Among 11 crystals of three elements, which one has a maximum zone-centre phonon frequency without LO shift of 248.42 cm⁻¹ (within 20.00 cm⁻¹)? We compute candidates singly with LDA in SIESTA 5.4.2.

The table below lists the volume per atom for each candidate, taken from earlier calculations.

| candidate | structure | volume per atom (Å³) |
|---|---|---|
| NbInS4 | R-3m | 19.417 |
| ZrCoSb | half-Heusler | 17.894 |
| ZnHgS2 | P-6m2 | 21.584 |
| Hf3AlC | Pm-3m | 16.848 |
| Al2RhIr | P4/mmm | 13.000 |
| TaCo2Ru | P4/mmm | 12.234 |
| MoTeSe | R3m | 21.932 |
| GaAlSb2 | R-3m | 23.124 |
| Cu2TeSe | P-6m2 | 17.948 |
| HfTiB2 | P2_1/m | 11.342 |
| BaPb2P2 | P-3m1 | 28.902 |

Earlier results for crystals of three elements show that those with a larger volume per atom mostly have a lower maximum zone-centre phonon frequency without LO shift. We use this to guide the choice.

The search begins with Cu2TeSe and obtains 197.91 cm⁻¹. That is too low, so we take a crystal with a smaller volume per atom: ZrCoSb, with 17.894 Å³. It gives 245.38 cm⁻¹. The result satisfies the target 248.42 cm⁻¹, so the search ends here. It takes two runs.